Here 11 crystals of space group P-6m2 are screened for a density of 5.975 g/cm³, with a tolerance of 0.200 g/cm³, by calculating one candidate after the other with PBE in VASP 6.6.1. Each candidate comes with a known mean atomic mass, listed here.

| candidate | mean atomic mass (u) |
|---|---|
| Ca3ZrN3 | 36.2 |
| NaLiB2 | 12.9 |
| Sc3AlP | 38.6 |
| AlSi2Cl | 29.7 |
| Dy2BiP3 | 104.5 |
| ZrHfSe4 | 97.6 |
| Ga2PdTe3 | 104.8 |
| ZrIn2Te2 | 115.2 |
| FeCo2 | 57.9 |
| Ga2GeO | 57.0 |
| Al4B3P | 21.4 |

Among crystals of space group P-6m2, earlier results indicate that a higher mean atomic mass usually goes with a higher density. That trend is used to guide the search. Starting with Ca3ZrN3, the calculation gives 2.665 g/cm³. The result is too low, so a crystal whose mean atomic mass is higher comes next. That is ZrHfSe4 (97.6 u), which gives 7.277 g/cm³. Being too high, this calls for a candidate with a mean atomic mass that is lower. FeCo2, at 57.9 u, gives 8.639 g/cm³. The result for FeCo2 moved away from the target, against the rule of thumb, so the mean atomic mass is evidently not all that matters. The search continues regardless. As the result lies above the target, the search continues with Sc3AlP, where the mean atomic mass is lower at 38.6 u, and obtains 2.925 g/cm³. From a straight line through the last two points, the target should lie at a mean atomic mass of around 48.9 u. Ga2GeO, at 57.0 u, is the closest of those left and gives 6.140 g/cm³. This is the crystal we were looking for, so the search stops here.